**Reaching a target lattice parameter a in GaAl3N4 (P-43m) by adjusting the pressure**

The target is a lattice parameter a of 4.285 Å for GaAl3N4 (P-43m), with a tolerance of 0.006 Å. Runs with r2SCAN in VASP are made at different values of the pressure until it is met. Calculations are available only at 0, 5, 10 and 20 GPa.

The search begins at 10 GPa, which yields 4.337 Å.

So far the value is too high. The relevant fact is that pressure usually shortens the lattice parameters. Accordingly, 20 GPa is tried next. Its result is 4.283 Å. This result is within the tolerance. No further run is needed.